Our aim is to tune the biaxial strain in the (0001) plane until the Fermi velocity of GaInSbP (P3m1) equals 3.31 ×10⁵ m/s within 0.03 ×10⁵ m/s, with every step computed using PBEsol in PySCF. The structures used here were not relaxed with the same method but had been relaxed beforehand with PBE. The settings available for the runs are limited to -2, -1, 0, +1 and +2 %.

The first run, at 0 %, gives 3.41 ×10⁵ m/s.
The result is too high, but a single run leaves the direction open. A second calculation at +1 % gives 3.30 ×10⁵ m/s.
Since this is within the tolerance, no further runs are needed, and the search ends after two runs.
By interpolating between the results, we estimate that 3.31 ×10⁵ m/s exactly would correspond to about +0.91 %.